Among 11 crystals that contain sulfur, I look for one with a density of 4.5 g/cm³, allowing 0.1 g/cm³ either way. Each candidate is calculated separately with vdW-DF-C09 in SIESTA.

The table below gives the mean atomic mass of each candidate, which is known in advance.

```
candidate   structure  mean atomic mass (u)
Mg2TeS           P3m1                 52.07
InS          P6_3/mmc                 73.44
GeBiSbS4        I-4m2                 75.94
MoSeS           P-6m2                 68.99
PtSnSeS3         P3m1                 81.49
GeSnS2         P4/mmm                 63.86
Ga2SeS          P-6m2                 62.62
Cd4SnS5          R-3m                 72.86
Mo2Se3S          P3m1                 76.81
Nb3MoS8          Pmm2                 52.60
Hf3PtSe5S3       P3m1                101.80
```

Earlier results for crystals that contain sulfur show that those with a higher mean atomic mass mostly have a higher density. I use this to guide my choice.

1. My first calculation is for InS, and it gives 4.7 g/cm³.
2. Too high, so the next candidate should have a lower mean atomic mass. I pick Cd4SnS5, with 72.86 u, which gives 5.8 g/cm³.
3. The result for Cd4SnS5 moved away from the target, against the rule of thumb, so the mean atomic mass is not all that counts. I carry on with the search. Since the value is too high, I choose a crystal with a lower mean atomic mass, namely Ga2SeS at 62.62 u. Its result is 4.5 g/cm³.

That matches the target of 4.5 g/cm³, and I stop after three runs.